At which share of In replaced by Al does In3P2N (Pm) reach a mean nearest-neighbour distance of 2.238 Å, within 0.010 Å? I worked this out with MACE-MPA-0 calculations in MACE 0.3.16. Only 0, 33.3, 66.7, 83.3 and 100 % are available as settings for these runs.

At 83.3 %, the first result was 2.127 Å. Too low, but with only one run I couldn't tell which way to move. A second run at 66.7 % gave 2.163 Å. A linear estimate from the last two runs gives about 32 %. Running at 33.3 %, the nearest setting available, gave 2.239 Å. This lands close enough to the target of 2.238 Å, and the search ended after three runs.